The search concerns 9 crystals that contain zinc, of which one with an effective electron mass of 0.112 mₑ (within 0.009 mₑ) is wanted. Each effective electron mass is calculated separately with PBE+D3(BJ) in Quantum ESPRESSO. The crystal structures had been relaxed beforehand with PBE. The band gap of each candidate is known from earlier calculations and is listed below.

| candidate | structure | band gap (eV) |
|---|---|---|
| MgZnSe2 | P3m1 | 1.5 |
| Zn2TeSe | P3m1 | 0.4 |
| MgZnSi2N4 | P2_1 | 3.5 |
| MgZnTe2 | P-4m2 | 1.5 |
| ZnSiN2 | Pna2_1 | 3.2 |
| MgZn6O7 | Imm2 | 0.9 |
| MgZnTe2 | P3m1 | 1.2 |
| MgZnF4 | Cmmm | 4.9 |
| Zn2Cd2SeS3 | P3m1 | 0.6 |

The choice is guided by earlier results for crystals that contain zinc, in which those with a larger band gap mostly have a larger effective electron mass.

As the first candidate, MgZnSi2N4 is calculated, and its effective electron mass comes out as 0.348 mₑ.

As the value is too high, MgZn6O7 is calculated next, its band gap being smaller at 0.9 eV. The result is 0.172 mₑ.

Too high a value is obtained, so the search moves to a smaller band gap. For Zn2TeSe, with 0.4 eV, the result is 0.080 mₑ.

Linear estimation from the last two results gives a band gap of about 0.6 eV. The nearest remaining candidate, Zn2Cd2SeS3 (0.6 eV), is calculated and gives 0.114 mₑ.

With this result, the search is concluded. This crystal meets the target.